Here is a search problem. For Si4Ge3C (Amm2), at which strain along [010] under uniaxial stress does the transverse strain come to 0.165 % within 0.030 %? The runs use MACE-MPA-0 in MACE. The available settings are limited to -1, -0.5, +0.5 and +1 %.

At -1 %, the first calculation gives 0.295 %. The current value is too high, and a crystal that is stretched in one direction usually shrinks across it. Both together point to -0.5 % as the next setting. Running it gives 0.146 %. That is within the tolerance of the target, so no further runs are needed. Interpolated between the calculated points, the exact value of 0.165 % falls near -0.564 %.